## Screening crystals that contain aluminium for a target minimum direct gap

Using HSE06+D3 in VASP 6.6.1, candidates from 12 crystals that contain aluminium are calculated one after another until one has a minimum direct gap of 1.314 eV, within 0.090 eV. The mean nearest-neighbour distance of each candidate, known from earlier calculations:

| candidate | mean nearest-neighbour distance (Å) |
|---|---|
| AlSnPS (P3m1) | 2.42 |
| AlSbBr6 (C2/m) | 2.37 |
| NbAlF8 (Amm2) | 1.76 |
| AlGePS (P3m1) | 2.32 |
| AlSbI6 (C2/m) | 2.61 |
| Al2Se5 (C2/m) | 2.40 |
| Al2SeS (Cm) | 2.35 |
| Zn2Al2Se5 (P-3m1) | 2.43 |
| MgAl2Se4 (R-3m) | 2.39 |
| Al2Cd2Se5 (P-3m1) | 2.49 |
| Al2TeSe (P-6m2) | 2.54 |
| Mg2Al2Se5 (P-3m1) | 2.45 |

Among crystals that contain aluminium, a larger mean nearest-neighbour distance has mostly gone with a smaller minimum direct gap in earlier results, and the choice follows this.

AlSnPS is run first and yields 1.821 eV.

That is too high, so a crystal with a larger mean nearest-neighbour distance is next: Al2Cd2Se5, at 2.49 Å. It gives 1.346 eV.

The match to 1.314 eV identifies this crystal as the one sought. Two runs were made in all.